The question addressed here is what pressure gives ZrTi (CsCl type) a volume per atom of 19.0 Å³, within 0.1 Å³. It is answered by a sequence of PET-OMat-S calculations in UPET 0.3.1. Calculations are available only at the following settings: 0, 5, 10 and 15 GPa.

A first calculation at 0 GPa returns 20.0 Å³. So far the result is too high. It is known that pressure lowers the volume per atom. The search therefore moves to 5 GPa, which yields 19.0 Å³. The deviation from the target is within the tolerance, and the search stops here.